Finding the strain along [1-100] under uniaxial stress that gives Ga4AsN3 (P3m1) a wanted volume per atom

At which strain along [1-100] under uniaxial stress does the volume per atom of Ga4AsN3 (P3m1) reach 13.61 Å³, within 0.02 Å³? We answer this with PET-MAD-S 1.6 calculations in UPET. Keep in mind that runs can be done at -3, -1.5, 0, +1.5 and +3 % and nowhere in between.

The first run, at 0 %, gives 13.68 Å³. The value is too high. Since stretching a crystal usually gives it more volume, the next setting to try is -3 %, which gives 13.51 Å³. A linear estimate from the last two runs points to about -1.2 %, so we run at -1.5 %, the closest setting, and get 13.60 Å³. The result is within the tolerance, so no more runs are needed. The search took three runs.

For reference, the table gives every run in the order in which it was done.

```
strain (%)  volume per atom (Å³)
0                          13.68
-3                         13.51
-1.5                       13.60
```